The aim is to find the biaxial strain in the (0001) plane at which WS2 (R3m) has a volume per atom of 17.379 Å³, to within 0.060 Å³. I use rev-vdW-DF2 in VASP 6.6.1. I can run calculations only at the following settings: -2.4, -1.2, 0, +1.2 and +2.4 %.

My first run is at 0 %. It gives 17.958 Å³. Result so far: too high. It is known that stretching a crystal usually gives it more volume, which points to −2.4 %. That run gives 17.352 Å³. The value is close enough to 17.379 Å³, so I end the search after two runs.